For Ge2SeS (single layer), an ionisation energy of 5.028 eV is wanted, with a tolerance of 0.020 eV. The biaxial strain in its plane is changed from run to run, and the ionisation energy is calculated each time with optB88-vdW in SIESTA 5.4.2. For the relaxation of the crystal structures, which was done before these calculations, PBE had been used. The choice of settings is limited, since a run can be set up only at -1, 0, +1 and +2 %.

A value of 4.894 eV is found in the first run, which is made at 0 %. The result is too low, but with only one run it is not known which way the setting should be changed. A second run is therefore made at +1 %, and 5.027 eV is obtained. The result is close enough to the target, 5.028 eV, and no further runs are needed. In total, two runs were made.